For GaInAs2 (P-4m2), the share of In replaced by Al is varied until the Young's modulus equals 64 GPa within 1 GPa. All runs use MACE-MPA-0+D3(BJ) in MACE 0.3.16. No settings other than 0, 33.3, 66.7 and 100 % are available for runs.

A first run at 100 % gives 93 GPa. An extreme setting was used first and produced a result above the target. Only one side of the range is left to search. 66.7 % gave 81 GPa.

The last two runs, joined by a straight line, point to about 20 %. At 33.3 %, the nearest available, 70 GPa is obtained. A straight line through the last two runs reaches the target at about 15 %. The nearest available setting, 0 %, gives 64 GPa. The target is reached within the tolerance, and the search is stopped.

The runs are collected in the following table, in the order in which they were carried out.

| share replaced (%) | Young's modulus (GPa) |
|---|---|
| 100 | 93 |
| 66.7 | 81 |
| 33.3 | 70 |
| 0 | 64 |